## Finding the pressure that gives Ge4Se3S (Pm) its wanted band gap

This search asks at which pressure Ge4Se3S (Pm) reaches a band gap of 0.55 eV, within 0.03 eV. Quantum ESPRESSO with rev-vdW-DF2 supplies the values. The available runs use 0, 2, 4 and 6 GPa, and nothing lies in between.

The search begins at 0 GPa, which gives 0.79 eV. The search starts at the end of the available range, but the value there is too high. As a result, every remaining candidate lies on one side, and 4 GPa comes next. It yields 0.35 eV. From a straight line through the last two points, the target lies at about 2.2 GPa. The nearest setting, 2 GPa, gives 0.54 eV. The search ends here, since the result matches 0.55 eV within the tolerance.

The next table sums up the runs in the order in which the text describes them.

| pressure (GPa) | band gap (eV) |
|---|---|
| 0 | 0.79 |
| 4 | 0.35 |
| 2 | 0.54 |